Using GFN1-xTB in tblite, candidates from 9 crystals that contain aluminium are calculated in turn to find a longitudinal speed of sound of 4.999 km/s, within 0.060 km/s.

Mean nearest-neighbour distance of each candidate, from earlier calculations:

```
candidate,mean nearest-neighbour distance (Å)
AlGa3O6 (R3),1.9305
Al4GaInAs2P4 (C2),2.4112
AlGa2As3 (P3m1),2.4563
Al2Ga4As3P3 (Cm),2.4193
AlGaAsP (Pm),2.4031
GaAlAs2 (Pmn2_1),2.4358
Al4Ga4P7N (Cm),2.3201
Al3AsP2 (P3m1),2.3888
Al2AsP (R-3m),2.5463
```

In crystals that contain aluminium, mean nearest-neighbour distance is a useful guide, since earlier results mostly pair a larger mean nearest-neighbour distance with a lower longitudinal speed of sound. Starting with AlGaAsP: 5.365 km/s. That is too high, so the next candidate should have a larger mean nearest-neighbour distance: AlGa2As3, with 2.4563 Å, which gives 4.514 km/s. The last two results give a linear estimate of about 2.4260 Å for the mean nearest-neighbour distance. Among the remaining crystals Al2Ga4As3P3 is closest, at 2.4193 Å. It gives 5.142 km/s. Linear estimate from the last two results: a mean nearest-neighbour distance of about 2.4277 Å. Next is GaAlAs2 (2.4358 Å), the closest left, with 4.734 km/s. Ending the search here. From the results so far and the guiding rule, the wanted crystal should have its mean nearest-neighbour distance between 2.4193 Å and 2.4358 Å. No candidate left untried falls between these values. Closest so far: Al2Ga4As3P3 at 5.142 km/s.